Goal: a Fermi velocity of 2.592 ×10⁵ m/s, within 0.200 ×10⁵ m/s, among 12 crystals of space group P3m1 that contain platinum. One candidate per run, calculated with PBE in VASP 6.6.1. Candidates and their known mean atomic mass:

```
candidate	mean atomic mass (u)
InAuPtSn	156
PdPtBiSb	158
FeNi2Pt	92
PtTeS	118
AlCuPt	95
FeNiPt	103
AgPt2Ru	150
FeCoPt	103
NiAg2Pt	117
AlCoPt	94
PdPtSbAs	125
PtTeSe	134
```

For crystals of space group P3m1 that contain platinum, the Fermi velocity is mostly higher where the mean atomic mass is higher, according to earlier results. The next candidate is chosen on this basis.

PtTeSe comes first and gives 4.759 ×10⁵ m/s. Too high. A candidate with a lower mean atomic mass is next, FeCoPt (103 u), which gives 2.719 ×10⁵ m/s. With this crystal the target 2.592 ×10⁵ m/s is met, and the search ends after two runs.